In this exercise, the effective hole mass of 9 crystals of three elements is calculated candidate by candidate with PBE+D3(BJ) in VASP, until one is found at 0.87 mₑ within 0.04 mₑ.

The minimum direct gap of each candidate is known from earlier calculations and is listed in the following table.

```json
[
  {"candidate": "Sb4Se3S3", "structure": "Pmc2_1", "minimum direct gap (eV)": 0.94},
  {"candidate": "ZnGa2S4", "structure": "R-3m", "minimum direct gap (eV)": 1.18},
  {"candidate": "NbGaO4", "structure": "P2/m", "minimum direct gap (eV)": 2.67},
  {"candidate": "InClO", "structure": "Pmmn", "minimum direct gap (eV)": 2.59},
  {"candidate": "As2Se3S11", "structure": "P-1", "minimum direct gap (eV)": 0.89},
  {"candidate": "CaH2O2", "structure": "P-3m1", "minimum direct gap (eV)": 4.31},
  {"candidate": "Zr2SeS3", "structure": "P-3m1", "minimum direct gap (eV)": 1.01},
  {"candidate": "HfSeS", "structure": "Pm", "minimum direct gap (eV)": 0.39},
  {"candidate": "Hf3SeS5", "structure": "R3", "minimum direct gap (eV)": 1.45}
]
```

Since earlier results for crystals of three elements show that a larger minimum direct gap mostly accompanies a larger effective hole mass, we let the minimum direct gap guide the choice.

The first candidate is Sb4Se3S3. Its effective hole mass comes out as 0.61 mₑ.

The value lies below the target, which points to a crystal with a larger minimum direct gap. For ZnGa2S4, with 1.18 eV, the result is 0.85 mₑ.

The result matches the target of 0.87 mₑ within the tolerance, so this is the crystal we were looking for.